From a set of 14 crystals of space group R3c, a crystal with a Debye temperature of 216.0 K, allowing a deviation of 20.0 K, is to be found. Each candidate is calculated individually in UPET at the PET-OMAD-S level.

Earlier calculations provide the volume per atom for each candidate. These values are collected below.

| candidate | volume per atom (Å³) |
|---|---|
| LiNbO3 | 10.52 |
| Na3SbS3 | 22.47 |
| LiOsO3 | 9.65 |
| LiTaO3 | 10.49 |
| AlGaO3 | 9.11 |
| AlGaS3 | 17.52 |
| ScAlO3 | 9.75 |
| AlInO3 | 10.22 |
| LiSbS3 | 19.88 |
| GaInS3 | 19.91 |
| NaNbO3 | 11.98 |
| AlBiO3 | 11.02 |
| In3SbS3 | 24.54 |
| InBiS3 | 24.41 |

Earlier results for crystals of space group R3c show that those with a larger volume per atom mostly have a lower Debye temperature. This is used to guide the choice of candidates.

1. A first calculation is made for Na3SbS3, yielding 269.3 K.
2. A larger volume per atom is sought in the next candidate because the last result lies above the target. This leads to InBiS3, with 24.41 Å³, which gives 198.9 K.

With this result inside the tolerance, the crystal is identified as the one sought, after two runs.